**Which of the crystals that contain niobium has the mean nearest-neighbour distance I was after**

To find which of 11 crystals that contain niobium reaches a mean nearest-neighbour distance of 1.87 Å (within 0.02 Å), I ran AM05 in SIESTA on one candidate after another.

These are the candidates and their mean atomic mass, which I already had.

```
candidate             mean atomic mass (u)
LaNbSn2O6 (C2/m)                      56.5
Ta2NbCN2 (P-6m2)                      82.5
Nb3VWC5 (R3m)                         57.4
NbTe (NiAs type)                     110.3
Nb2Se5 (I4/mmm)                       83.0
Ti2TaNbSi2Ge2 (Pmm2)                  71.4
NbMo2 (CdI2 type)                     94.9
NbCuO3 (C2/m)                         40.9
TiNbSi2Ge2 (F222)                     57.0
KNbO3 (Amm2)                          36.0
NbWCN (P3m1)                          75.7
```

I chose the next candidate using a trend from earlier results: for crystals that contain niobium, a higher mean atomic mass mostly means a larger mean nearest-neighbour distance.

I began with NbWCN. Its mean nearest-neighbour distance comes out at 2.20 Å.

This is too high, so a crystal with a lower mean atomic mass is next: LaNbSn2O6, with 56.5 u. It gives 2.09 Å.

Since the value is too high, the next choice is NbCuO3, whose mean atomic mass is lower at 40.9 u. The result is 1.87 Å.

That matches 1.87 Å, so this is the crystal I was after, found in three runs.